## Biaxial strain in the (001) plane and the minimum direct gap of GaAlP2 (P-4m2)

The task for GaAlP2 (P-4m2) is to find the biaxial strain in the (001) plane that brings its minimum direct gap to 1.462 eV, within 0.010 eV, using PBEsol calculations in Quantum ESPRESSO. Available settings for the runs: -2, -1, 0, +1 and +2 %, and no others.

The search starts at 0 %, which gives 1.536 eV. The value lies above the target. Since one run cannot tell which direction helps, a second is made at -1 %, with 1.557 eV. Moving away from the target means going back. At +1 %, on the other side, the result is 1.467 eV. +1 % gives 1.467 eV, which meets the target of 1.462 eV. That ends the search, after three runs.